Candidates are calculated one after another until one has an ionisation energy of 7.78 eV, within 0.20 eV. The pool holds 13 films that contain lithium. The method is HSE06 in VASP. The crystal structures had been relaxed beforehand with PBEsol. The following table shows the band gap for each candidate. The values come from earlier calculations.

```
candidate,crystal structure,film,band gap (eV)
Li3P(10-10),P6_3/mmc,10.9 Å,0.9
NaLiCl2(110),P4/mmm,8.1 Å,6.5
LiBeAs(100),P4/nmm,7.5 Å,1.9
LiAlS2(11-20),R3m,11.3 Å,3.2
LiNbS2(11-20),P6_3/mmc,8.3 Å,0.6
LiAgCl2(11-20),R3m,8.0 Å,4.4
NaLi5P2(11-20),P3m1,10.8 Å,1.8
KNaLi2Te2(110),Pmma,9.3 Å,2.8
RbLiSe(100),P4/nmm,6.8 Å,2.7
LiAlH4(110),P-43m,5.7 Å,5.8
Li2Se(111),antifluorite,17.2 Å,4.0
LiMgN(101),–,"12 Å, Li at the surface",2.1
Li3Mg4AgN4(101),–,"12 Å, Ag at the surface",1.0
```

The choice of candidate follows a rule for films that contain lithium. In earlier results, a larger band gap mostly came with a higher ionisation energy.

1. For Li3P(10-10), the first candidate, the ionisation energy is 4.10 eV.
2. The target is higher. Hence LiAlH4(110) is tried, whose band gap is larger at 5.8 eV. Its value is 7.89 eV.

This result meets the target of 7.78 eV. The search ends with this crystal.